The question here is which strain along [001] under uniaxial stress gives ZnSiAs2 (I-42d) a mean nearest-neighbour distance of 2.3911 Å, within 0.0006 Å. It is answered by a series of r2SCAN calculations in VASP. Calculations are available only at the settings 0, +1.2, +2.4 and +3.6 %.

Starting at 0 %, the calculation produces 2.3869 Å. At this stage the value was too low. It is known that stretching a crystal usually moves its atoms apart. The search therefore turned to +2.4 %, and the result was 2.3951 Å. From the last two runs, a linear estimate puts the target at roughly +1.2 %. At +1.2 %, the nearest setting available, the result is 2.3908 Å. This meets the target of 2.3911 Å within the tolerance, and the search concludes after three runs.

The complete sequence of runs is shown in the table that follows, from first to last.

| strain (%) | mean nearest-neighbour distance (Å) |
|---|---|
| 0 | 2.3869 |
| 2.4 | 2.3951 |
| 1.2 | 2.3908 |